## Candidates among films that contain silicon for a specified ionisation energy

The aim is to find, among 9 films that contain silicon, a crystal with an ionisation energy of 4.552 eV, to within 0.040 eV. Each candidate is calculated in turn with PBE in CP2K 2026.2. Before these calculations, all structures were relaxed with PBEsol.

For each candidate, the band gap is already known from earlier calculations:

| candidate | crystal structure | film | band gap (eV) |
|---|---|---|---|
| Si2GeC(100) | Pmn2_1 | 9.7 Å | 0.35 |
| SiGe5(010) | Imm2 | 18.0 Å, H-capped | 0.59 |
| Mg4SiGe(11-20) | R-3m | 11.2 Å | 0.16 |
| Si3Ge(010) | Pmn2_1 | 7.8 Å, H-capped | 1.25 |
| HfSiC2(11-20) | R3m | 6.6 Å | 0.85 |
| Si5Ge(100) | Imm2 | 7.8 Å, H-capped | 1.24 |
| Si3Sn(010) | Fmm2 | 9.6 Å, H-capped | 0.82 |
| LaNbSi2O8(100) | I-4m2 | 10.3 Å | 2.43 |
| MgSiN2(11-20) | P3m1 | 6.2 Å | 1.93 |

Earlier results for films that contain silicon show that those with a larger band gap mostly have a higher ionisation energy. I use this to guide the choice. The first candidate is MgSiN2(11-20), and its ionisation energy comes out as 5.057 eV. Above the target, so the next candidate should have a smaller band gap. Si5Ge(100), at 1.24 eV, gives 4.582 eV. The search ends with Si5Ge(100), at 4.582 eV, after two runs.